The goal is a density of 8.616 g/cm³, within 0.090 g/cm³. We test 11 crystals that contain oxygen one by one, using PBE in VASP.

For each candidate, the known mean atomic mass is given below.

| candidate | structure | mean atomic mass (u) |
|---|---|---|
| BaSrMn2O6 | P6_3/mmc | 43 |
| MgTaO3 | cubic perovskite | 51 |
| Ca2TiRuO6 | I4/m | 33 |
| SrZr2PbO6 | P4/mmm | 57 |
| CaRuTeO2 | P4/mmm | 60 |
| Mn2TeO | P-6m2 | 63 |
| TlBiSeO | C2/m | 127 |
| ZrHfSi2O8 | I-4m2 | 38 |
| NaLiCO3 | C2/m | 15 |
| NaTaO3 | Pnma | 50 |
| BaTa2Nb2O11 | R-3m | 54 |

For crystals that contain oxygen, mean atomic mass and density mostly rise together in earlier results. A higher mean atomic mass therefore suggests a higher density.

First, NaTaO3: the density is 6.896 g/cm³. Since the value is too low, we try Mn2TeO. Its mean atomic mass of 63 u is higher. The result is 6.370 g/cm³. Against expectation, Mn2TeO moved the result away from the target. Mean atomic mass is only part of the picture. The search continues. Since the value is too low, we try TlBiSeO. Its mean atomic mass of 127 u is higher. The result is 8.633 g/cm³. The tolerance is met. The search is complete after three runs.